The target is a maximum zone-centre phonon frequency without LO shift of 513.9 cm⁻¹ for Si (diamond), within 1.0 cm⁻¹, and the setting to find is the biaxial strain in the (001) plane. The runs used rVV10 in Quantum ESPRESSO. We can only run the calculations at -2.4, -1.6, -0.8 and 0 %.

The first run, at -1.6 %, gives 511.5 cm⁻¹. Too low. One point does not tell which way to move, so the next run is at 0 % and gives 499.6 cm⁻¹. The last step went the wrong way, so the next run is at -2.4 %, on the other side. It gives 517.6 cm⁻¹. Between the neighbouring settings -2.4 % and -1.6 %, the result crosses 513.9 cm⁻¹, but neither one is within the tolerance. So no available setting meets the target. The closest result is 511.5 cm⁻¹, from -1.6 %. Linear interpolation puts 513.9 cm⁻¹ at about -1.91 %.

The runs above, in the order they were done:

| strain (%) | max. phonon at Γ, no LO shift (cm⁻¹) |
|---|---|
| -1.6 | 511.5 |
| 0 | 499.6 |
| -2.4 | 517.6 |